The task is to find, among 10 crystals that contain aluminium, one whose band gap is 5.19 eV, within 0.10 eV. I calculate candidates one by one with LDA in Quantum ESPRESSO. The geometries are those relaxed with PBE, a separate step with another method.

Each candidate's mean atomic mass, already known beforehand, is in the table below.

```
candidate           mean atomic mass (u)
Cr6AlSi (Pm-3)                     45.88
Sc2AlIn3N6 (Cm)                    45.45
AlNO4 (P3_221)                     17.50
BaTiAl2O6 (P4/mmm)                 33.52
Al2Co2Cu (I4/mmm)                  47.08
AlGaO3 (R-3)                       28.94
HfAlN (P31m)                       73.16
Al9Ir2 (P2_1/c)                    57.03
ScAlN2 (P4/mmm)                    24.99
AlGaBiSb (Pmm2)                   106.86
```

I let earlier results for crystals that contain aluminium guide the choice. In those, the band gap is mostly smaller where the mean atomic mass is higher. My first calculation is for HfAlN and gives 0.00 eV. Too low, so I move to a lower mean atomic mass. ScAlN2 has 24.99 u and comes out at 0.62 eV. That is too low, so I take a crystal with a lower mean atomic mass next: AlNO4, whose mean atomic mass is 17.50 u. It gives 5.23 eV. This lies within the tolerance, so the search ends with this crystal after three runs.